Adjusting the pressure to reach a set density in ScAlN2 (P3m1)

Using r2SCAN in the unnamed code, we determined the pressure required for the density of ScAlN2 (P3m1) to equal 3.37 g/cm³ within 0.03 g/cm³. Runs are available at 0, 5, 10, 15 and 20 GPa and at no other settings.

At 15 GPa, the initial run gave a value of 3.80 g/cm³. It is known that pressure raises the density. With the current value too high, the search moved to 10 GPa, where the result was 3.72 g/cm³. Since the step did not go far enough, the next point was taken beyond it, at 0 GPa, giving 3.36 g/cm³. The result is within the tolerance, and no further runs were needed. In total the search took three runs. Interpolating the results, a value of exactly 3.37 g/cm³ would be expected at approximately 0.28 GPa.